Selecting from films that contain cadmium a crystal of given ionisation energy

Among 10 films that contain cadmium, we seek one whose ionisation energy is 4.70 eV within 0.06 eV, calculating candidates one by one with PBE in GPAW 26.7.0.

Earlier calculations give the band gap of each candidate, as listed in the table below.

```
candidate         crystal structure    film  band gap (eV)
CdO(110)                zinc blende   3.6 Å          1.060
ZnCdHg2S4(010)                   Cm  10.3 Å          1.119
MgZn2CdS4(11-20)               P3m1   9.9 Å          2.239
ZnCdTeSe(11-20)                P3m1   4.4 Å          2.322
BaCd2TeC(11-20)                P3m1   8.8 Å          0.665
CdHgTeSe(11-20)                 R3m   6.8 Å          1.073
HfCdO3(001)                    C2/m   7.1 Å          2.674
ZrCdSeC(11-20)                 P3m1   8.0 Å          0.864
CdSnTeSe(11-20)                 R3m   8.7 Å          0.744
Cd3Br4F2(100)                I4/mmm   8.1 Å          2.323
```

For films that contain cadmium, previous results indicate that the ionisation energy tends to be higher when the band gap is larger. This tendency informs which candidate is tried.

1. For CdHgTeSe(11-20), the first crystal calculated, the ionisation energy is 5.28 eV.
2. Being too high, the result points towards a smaller band gap. The choice falls on CdSnTeSe(11-20) (0.744 eV), which gives 4.74 eV.

The target of 4.70 eV is matched to within the tolerance, and the search among the crystals stops here.